The share of Ni replaced by Pd is to be found at which Al3Ni2 (R-3m) has a lattice parameter a of 2.775 Å, within 0.002 Å. Calculations are done with PBE in VASP 6.6.1. Only the settings 0, 7.14, 12.5 and 25 % can be used for runs.

The search begins at 25 %, which gives 2.824 Å.

The result from the first run, made at one end of the settings, is too high. The search is thus confined to one side, and 7.14 % follows. The value obtained is 2.793 Å.

The last change moved toward the target without reaching it. At 0 %, further along, 2.774 Å is obtained.

With this, the target of 2.775 Å is matched within the tolerance. The search ends here.

All runs described above are listed below in the order in which they were made.

```
share replaced (%)  a (Å)
25                  2.824
7.14                2.793
0                   2.774
```